Goal: find the pressure at which Co3NiSi8 (Pm-3m) has a change in volume per atom of -5.4 % within 0.2 %, using PBEsol calculations in GPAW. At settings other than 4, 8, 12 and 16 GPa, no runs can be done.

At 16 GPa, the first run gives -6.9 %. Too low: that was the outcome of the first run, made at the end of the available range. With the search now confined to one side, 8 GPa is tried next and gives -3.8 %.

From the last two results, a straight line suggests roughly 12.1 GPa. The nearest choice is 12 GPa, which gives -5.4 %. This falls within the tolerance, so the search for -5.4 % ends with three runs.